## Determination of the pressure at which Zn5Cd3 (Pmm2) attains a specified volume per atom

Calculations with PBEsol, carried out in GPAW, were used to determine the pressure at which the volume per atom of Zn5Cd3 (Pmm2) equals 15.65 Å³ within 0.09 Å³. Calculations are available only at the following settings: 0, 3, 6, 9 and 12 GPa.

Starting at 0 GPa, the value obtained is 16.69 Å³. As pressure lowers the volume per atom, and the value obtained so far was too high, the search continued with 6 GPa. The result was 15.59 Å³. The result is close enough to 15.65 Å³, so no further runs are needed. The search took two runs.